## Tuning the volume per atom of Ga2O3 (corundum) by pressure

The aim was to find the pressure at which the volume per atom of Ga2O3 (corundum) came to 9.46 Å³, within 0.03 Å³. The runs used PBEsol in the unnamed plane-wave code. Only a fixed set of settings was available for the simulations: -2, -1, 0, 0.9, 2.1, 4.5, 9 and 15 GPa.

The search began at 0 GPa, which gave 9.71 Å³. With the current value too high, the search drew on a basic fact: pressure lowers the volume per atom. Following it, the next run was made at 9 GPa and gave 9.35 Å³. The last two runs, joined by a straight line, pointed to roughly 6.25 GPa. At 4.5 GPa, the closest setting on offer, the result was 9.52 Å³. Neither of the two neighbouring settings, 4.5 GPa and 9 GPa, gave a result within the tolerance, even though 9.46 Å³ lay between their values. The best of them was 4.5 GPa, with 9.52 Å³. A straight line between the two results met the target at roughly 6.09 GPa.